Among 12 crystals of three elements, we look for one whose density equals 1.6 g/cm³ within 0.2 g/cm³. MACE calculates the density at the MACE-MPA-0 level for one candidate at a time.

We have the mean atomic mass for all candidates in advance, as listed here.

| candidate | structure | mean atomic mass (u) |
|---|---|---|
| RbGdSe2 | R-3m | 100 |
| Li3SbO4 | Pmn2_1 | 26 |
| Ti3WSi4 | Pm | 55 |
| Ru2SiGe | P4/mmm | 76 |
| Zn4HgS5 | I-4m2 | 62 |
| InPbO2 | P4/mmm | 89 |
| NbRuMo | P3m1 | 97 |
| LaSbO4 | Pbcn | 54 |
| TiCo8Mo3 | P-4m2 | 67 |
| MgZnO2 | R3m | 30 |
| CaSO4 | F-43m | 23 |
| Li4IBr3 | Pm-3m | 49 |

Earlier results show a trend within crystals of three elements. A higher mean atomic mass mostly comes with a higher density, which points to the next candidate.

The search begins with LaSbO4. Its density comes out at 5.8 g/cm³.

To bring the value down, we pick a crystal with a lower mean atomic mass, CaSO4 at 23 u. It gives 1.5 g/cm³.

That result matches the target within the tolerance, and this crystal is the one the search looks for.